On finding a specified band gap among crystals of space group Cmmm

This section searches 10 crystals of space group Cmmm for a band gap of 2.746 eV within 0.100 eV, calculating one candidate at a time with PBE in GPAW 26.7.0. The structures used here are those obtained earlier by relaxation with PBEsol. The table below gives the known mean atomic mass of every candidate.

```
candidate	mean atomic mass (u)
TaW3	183
Zr3SiO8	36
HfGe2SnO8	48
Nb2O5	38
GeTeO4	44
Mg2AlTlI8	108
HfSnS4	71
LiInF4	33
La2YAl3O9	39
Co3RuSi8	42
```

In earlier results for crystals of space group Cmmm, the mean atomic mass and the band gap mostly move in opposite directions, a higher mean atomic mass corresponding to a smaller band gap. This trend directs the search. For Co3RuSi8, the first candidate, the calculation gives 0.000 eV. The result falls short of the target. The next candidate is therefore LiInF4, whose mean atomic mass is lower at 33 u. Its result is 4.596 eV. This is too high, so a crystal with a higher mean atomic mass is taken next: La2YAl3O9, with a mean atomic mass of 39 u. It gives 3.299 eV. The search ends without a match. Judging by the results so far and by the rule that guided the search, the wanted crystal should have a mean atomic mass between 39 u and 42 u, yet none of the untried candidates falls in that interval. The closest result was that of La2YAl3O9, at 3.299 eV.